Among 9 crystals of two elements, one with a maximum zone-centre phonon frequency without LO shift of 972.84 cm⁻¹ to within 5.00 cm⁻¹ is sought. Candidates are calculated one after another, using PBE+D3(BJ) in the unnamed plane-wave code.

The candidates and their mean nearest-neighbour distance, known from earlier calculations, are as follows.

| candidate | structure | mean nearest-neighbour distance (Å) |
|---|---|---|
| BaSe2 | I4/mmm | 2.723 |
| As2S3 | C2/m | 2.382 |
| GaS | P6_3mc | 2.341 |
| SnCl4 | C2/c | 2.414 |
| WS2 | R3m | 2.407 |
| Nb2O5 | P2_1/m | 1.843 |
| SnS2 | P6_3mc | 2.583 |
| TiSe2 | CdI2 type | 2.540 |
| NbSe2 | CdI2 type | 2.597 |

The selection relies on a trend seen in earlier results for crystals of two elements: a larger mean nearest-neighbour distance mostly accompanies a lower maximum zone-centre phonon frequency without LO shift.

The search begins with TiSe2, which gives 310.73 cm⁻¹. As the result lies below the target, Nb2O5 is chosen next for its smaller mean nearest-neighbour distance of 1.843 Å. It yields 971.21 cm⁻¹. This lies within the tolerance, which identifies this crystal as the one sought.